# Determination of the strain along [111] under uniaxial stress at which CoSi2 (fluorite) attains a target mean nearest-neighbour distance

The question addressed was at which strain along [111] under uniaxial stress the mean nearest-neighbour distance of CoSi2 (fluorite) attains 2.287 Å, within 0.002 Å. It was answered by r2SCAN-L calculations performed with VASP. For this search, computations are limited to the settings -3, -2, -1 and 0 %.

The starting point was 0 %, for which 2.307 Å was found. A value that is too high has been obtained up to this point. Since stretching a crystal usually moves its atoms apart, the setting -2 % is selected next, and the result is 2.286 Å. The target of 2.287 Å is thus met within the tolerance, and the search is ended after two runs. Interpolation between the runs places the exact target of 2.287 Å at about -1.90 %.